## Finding the pressure at which CsPbI2Br (P4/mmm) has the wanted lattice parameter c

We want to find the pressure at which the lattice parameter c of CsPbI2Br (P4/mmm) comes to 5.61 Å, to within 0.01 Å, using LDA calculations in VASP 6.6.1. We can run the calculation at 0, 1, 2 and 4 GPa, but not at settings between these values.

The first run, at 0 GPa, gives 5.75 Å. Our current value was too high. Physics helps here: pressure usually shortens the lattice parameters. That fixes the side of the next setting, 1 GPa, and the run there gave 5.67 Å.

A straight line through the last two runs reaches the target at about 1.7 GPa. The nearest setting available is 2 GPa, and it gives 5.61 Å. This result is inside the tolerance, so the search is complete.